This section follows a search for the strain along [001] under uniaxial stress that brings the uniaxial stress of Ca4Bi2O (I4/mmm) to −1.342 GPa, with a tolerance of 0.200 GPa, based on PBE+D3(BJ) runs in CP2K. Runs are available at -3, -1.5, +1.5 and +3 % and at no other settings, which means the setting in question can only be one of these.

The initial run is made at −3 % and gives −2.679 GPa. It is known that more stretching needs more tensile stress. With the current value too low, this pointed the search toward −1.5 %, and the run there gave −1.257 GPa. That is close enough to −1.342 GPa to fall within the tolerance, and no further runs were needed. By interpolation between the runs, exactly −1.342 GPa would fall at about −1.59 %.